The task is to find the biaxial strain in the (001) plane at which AlGa4In3As8 (Pm) has a density of 4.97 g/cm³, within 0.01 g/cm³. The calculations use PET-OMat-S in UPET 0.3.1. The available settings are limited to -2, -1, 0, +1 and +2 %.

The first run is at 0 % and gives 5.01 g/cm³. So far the value is too high. It is known that stretching a crystal usually lowers its density. This points to +1 % as the next setting. The result is 4.94 g/cm³. The settings 0 % and +1 % are neighbours. The target 4.97 g/cm³ lies between their results. Neither result is within the tolerance. The closest is +1 %, with 4.94 g/cm³. A straight line between the two results reaches 4.97 g/cm³ at about +0.6 %.